Question: at what pressure does the Fermi velocity of AlAg (Cmmm) reach 10.676 ×10⁵ m/s, within 0.020 ×10⁵ m/s? I answered this with r2SCAN calculations in GPAW 26.7.0. The setting can only take the values 0, 2.5, 5 and 10 GPa.

I began at 2.5 GPa and got 10.819 ×10⁵ m/s. Too high. With a single point the direction is unknown, so a second run at 0 GPa: 10.945 ×10⁵ m/s.

Fitting a line through the last two results puts the target near 5.3 GPa. I ran the nearest setting, 5 GPa: 10.690 ×10⁵ m/s. The target was 10.676 ×10⁵ m/s, and this result is within the tolerance, which ends the search.